The question now is which of 12 crystals of three elements has a density of 6.9 g/cm³, to within 0.3 g/cm³. I calculate the density with vdW-DF-cx in SIESTA 5.4.2, one candidate at a time.

Each candidate comes with a known mean atomic mass, given in this table.

```
candidate,mean atomic mass (u)
MgHgS2 (R3m),72.3
Mg2PBr (R3m),39.9
TiSnS4 (P2/m),49.1
KNbO3 (P4mm),36.0
HfW3C2 (P6_3/mmc),125.7
GeSnSe4 (P2/m),84.5
InCoNi (P3m1),77.5
NbSeS (P-3m1),68.0
ZrHf3Se8 (C2/m),104.9
LuTlCu2 (Heusler),126.6
Mo4Te3S5 (Pm),77.2
ZnGeO3 (Amm2),37.2
```

Among crystals of three elements, a higher mean atomic mass has mostly gone with a higher density in earlier results, so I let that steer the search. For TiSnS4, the first candidate, I find 3.9 g/cm³. Too low, then. I move to MgHgS2, whose mean atomic mass is higher at 72.3 u, and get 4.9 g/cm³. Drawing a straight line through the two latest points, I expect the target at a mean atomic mass of about 118.7 u. I take HfW3C2, at 125.7 u, the nearest one left, and obtain 15.7 g/cm³. A linear estimate from the last two runs gives a mean atomic mass of about 82.2 u. The closest candidate still available is GeSnSe4, at 84.5 u, and it comes out at 5.6 g/cm³. The value falls short, so I look for a higher mean atomic mass and pick ZrHf3Se8, at 104.9 u. Its result is 7.1 g/cm³. That is within the tolerance, so this is the crystal I was looking for.